This section searches 10 crystals that contain zinc for a band gap of 2.16 eV, with a tolerance of 0.20 eV. The band gap is calculated for each candidate in turn, with HSE06 in VASP. The crystal structures had been relaxed with PBE before these calculations.

The table below gives the mean atomic mass of every candidate, which is known in advance.

```
candidate  structure  mean atomic mass (u)
ZnSnO3           R3c                 46.42
Zn3Te2Se        P3m1                 88.39
Zn3CdO4        P-43m                 46.57
ZnAl2O4       spinel                 26.19
ZnCd3S4        P-43m                 66.36
ZnGeP2         I-42d                 49.99
ZnHgTeS          R3m                106.41
Mg2ZnS3        P-3m1                 35.03
TiZnO3           R3c                 32.25
ZnCuTe2       Pmc2_1                 96.03
```

In earlier results for crystals that contain zinc, mean atomic mass and band gap have mostly moved in opposite directions, a higher mean atomic mass going with a smaller band gap. This helps decide which candidate to try.

1. For the first candidate, ZnAl2O4, the result is 5.68 eV.
2. To bring the value down, a crystal with a higher mean atomic mass is chosen: Zn3Te2Se, at 88.39 u. It gives 1.50 eV.
3. That is too low, so a crystal with a lower mean atomic mass comes next: ZnCd3S4, whose mean atomic mass is 66.36 u. It gives 2.29 eV.

This crystal is the one that was looked for, so the search ends after three runs.